# Finding the pressure that gives MgCu2SiO4 (P-3m1) a chosen volume per atom

For MgCu2SiO4 (P-3m1), we look for the pressure at which the volume per atom comes to 10.37 Å³, within 0.03 Å³. Each run is a calculation with rigid-ion Morse in LAMMPS. Calculations are available only at the following settings: 0, 3, 6 and 9 GPa.

Our starting point is 0 GPa, which gives 10.98 Å³. The value so far is too high. Since pressure lowers the volume per atom, the next setting should lie on the side this indicates, so we try 3 GPa. It gives 10.75 Å³. A linear estimate from the last two runs puts the target at about 8.0 GPa. The nearest setting we can use is 9 GPa, and it gives 10.35 Å³. This lies close enough to the target, and we stop here.